Finding the strain along [1-100] under uniaxial stress that gives SrGa2 (P6/mmm) a chosen mean nearest-neighbour distance

We look for the strain along [1-100] under uniaxial stress that brings the mean nearest-neighbour distance of SrGa2 (P6/mmm) to 2.796 Å, allowing a tolerance of 0.006 Å. The calculations use r2SCAN in VASP 6.6.1. Since calculations could be done at -4.5, -3, -1.5 and 0 % only, the question must be answered among these values.

The first run, at 0 %, gives 2.809 Å. -1.5 % is the next choice: the value is too high, and stretching a crystal usually moves its atoms apart. It yields 2.781 Å. The target of 2.796 Å lies between the results for -1.5 % and 0 %, which are neighbouring settings, but neither result is within the tolerance. The closer of the two is 0 %, at 2.809 Å. A straight line between them would reach the target at about -0.7 %.